The task is to find the biaxial strain in the (100) plane at which TiIr2WO8 (Cmm2) has a volume per atom of 10.45 Å³, to within 0.02 Å³. The answer is sought through LDA calculations in SIESTA. Runs can be performed only at -1, -0.5, 0, +0.5 and +1 %.

The search begins at 0 %, which gives 10.52 Å³. The last value was too high, and stretching a crystal usually gives it more volume. Accordingly, -0.5 % is tried next and yields 10.44 Å³. This falls within the tolerance of the target, so the search ends. Exactly 10.45 Å³ would correspond, on interpolation between the runs, to about -0.438 %.